## Tuning Cu (fcc) to a set product of resistivity and mean free path through the biaxial strain in the (001) plane

For Cu (fcc), the biaxial strain in the (001) plane is changed until the product of resistivity and mean free path comes to 6.47 ×10⁻¹⁶ Ω m², within 0.01 ×10⁻¹⁶ Ω m². Method: PBEsol. Program: FLEUR. Runs are available only at -2.25, -1.5, -0.75 and 0 %.

At 0 %, the first run gives 6.51 ×10⁻¹⁶ Ω m². The first run sat at an extreme setting and came out too high. That leaves settings on one side only. -1.5 % is next. It gives 6.44 ×10⁻¹⁶ Ω m². A straight line through the last two runs reaches the target at about -0.86 %. The nearest setting available is -0.75 %. It gives 6.47 ×10⁻¹⁶ Ω m². This meets the target of 6.47 ×10⁻¹⁶ Ω m². No further runs.